At which biaxial strain in the (001) plane does the density of MgAg3 (Cu3Au type) reach 8.368 g/cm³, within 0.005 g/cm³? This section answers the question with WC calculations in SIESTA. Calculations are available only at -2.4, -1.6, -0.8 and 0 %.

The first run, at -1.6 %, gives 8.430 g/cm³. It is known that stretching a crystal usually lowers its density. Given a result that is too high, the search continued with 0 %, which gave 8.371 g/cm³. The value falls within the tolerance, which ends the search after two runs.